**On the biaxial strain in the (0001) plane at which MgAlInO4 (R3m) attains a set volume per atom**

The biaxial strain in the (0001) plane is to be found at which MgAlInO4 (R3m) has a volume per atom of 11.411 Å³, within 0.020 Å³. Calculations are done with PBEsol in VASP 6.6.1. Runs are restricted to the settings -0.8, 0, +0.8 and +1.6 %.

A first run at 0 % gives 11.202 Å³.

So far the result is too low. It is known that stretching a crystal usually gives it more volume. The next setting was therefore +1.6 %, which gave 11.407 Å³. This is close enough to the target. The search was completed in two runs.